For SnC (P6_3mc), the pressure is sought that brings the minimum direct gap to 1.335 eV, within 0.030 eV, using LDA (VWN) calculations in FLEUR MaX-R8.1. All calculations use structures previously relaxed with PBEsol. Only the settings 0, 4, 8, 12 and 16 GPa can be computed.

At 0 GPa, the first run yields 0.912 eV.

Starting from an end of the range gave a value that was too low. All remaining settings lie on one side, and 8 GPa is next. The result is 1.209 eV.

A straight line through the two latest results meets the target near 11.4 GPa, so the next run uses 12 GPa and gives 1.330 eV.

The target is reached at 12 GPa with 1.330 eV, after three runs in total.